### Picking a crystal from the crystals of three elements by its mean nearest-neighbour distance

Using PET-OMAD-S in UPET, I compute the mean nearest-neighbour distance of one candidate after another among 11 crystals of three elements until one is at 2.089 Å to within 0.020 Å.

Known beforehand for all candidates: the mean atomic mass, as follows.

| candidate | mean atomic mass (u) |
|---|---|
| Cd4SeS3 (Pm) | 78.1 |
| TiVRu2 (Heusler) | 75.2 |
| NaAgTe (P4/nmm) | 86.2 |
| YVSe4 (I4_1/amd) | 76.0 |
| Al3AsP2 (P-3m1) | 36.3 |
| Zn5Te4Se (R3m) | 91.6 |
| Cu3Au2Sn (C2) | 117.2 |
| Ti3Ru4Si (Im-3m) | 72.0 |
| TiSiS4 (Cmmm) | 34.0 |
| Si5PbN8 (F-43m) | 32.8 |
| Ti4Mo3N7 (C2/m) | 41.2 |

For crystals of three elements, earlier results suggest that when the mean atomic mass is higher, the mean nearest-neighbour distance is mostly larger as well. That guides my next pick. Candidate 1 is YVSe4. Result: 2.357 Å. To bring the value down I chose Ti4Mo3N7, whose mean atomic mass of 41.2 u is lower. Its result is 2.081 Å. This is within tolerance, so the search ends here after two runs.